To find which of 12 films that contain sodium reaches an ionisation energy of 3.4 eV, to within 0.2 eV, the candidates go through PBE calculations in Quantum ESPRESSO one at a time.

The table shows the band gap for every candidate, taken from earlier calculations.

```
candidate          crystal structure                    film  band gap (eV)
NaH(001)                   rock salt                  21.6 Å           3.27
NaLiCl2O8(010)                  Amm2                  10.2 Å           5.42
Na3Sb(0001)                 P6_3/mmc                  14.3 Å           0.51
Na5Br4Cl(100)                 I4/mmm                   4.2 Å           3.90
Na2Bi2TeS3(010)                   Cm                   4.2 Å           2.06
NaYO2(11-20)                    R-3m                   3.4 Å           2.60
Na2Nb2SeO5(10-11)                  –  9 Å, Se at the surface           2.46
KNa2AuO2(001)                   Pnnm                   4.0 Å           1.29
Na4ZrCO6(100)                     C2                  14.0 Å           2.87
NaF(001)                   rock salt                   9.4 Å           5.59
NaBiF4(11-20)                   R-3m                   4.1 Å           4.38
NaSb(001)                     P2_1/c                  16.7 Å           0.68
```

The search is guided by earlier results for films that contain sodium, in which a larger band gap usually came with a higher ionisation energy. First up is Na2Nb2SeO5(10-11), which gives 6.2 eV. Since the result is too high, the search turns to Na3Sb(0001), whose band gap is smaller at 0.51 eV. Its result is 2.8 eV. The last two results, taken along a straight line, suggest a band gap of about 0.85 eV. Among the remaining candidates, NaSb(001) with 0.68 eV lies closest. Its result is 3.5 eV. The value lies within the tolerance, which makes this crystal the answer to the search.